At what strain along the line at right angles to a shortest lattice vector under uniaxial stress does the band gap of ZrSn3S8 (single layer) equal 0.83 eV to within 0.01 eV? This is determined by PBE calculations in VASP 6.6.1. Only the settings -1.5, -0.75, 0, +0.75 and +1.5 % can be computed.

The first run, at +1.5 %, gives 0.66 eV.
With +0.75 %, the next run gives 0.70 eV. This setting was chosen because the first run, made at the outermost available setting, gave a value below the target, which leaves settings on one side only.
Assuming a straight line through the last two results, the target lies near -1.69 %. The run is made at the closest available setting, -1.5 %, and gives 0.83 eV.
The tolerance is met, and no further runs are needed. The search took three runs.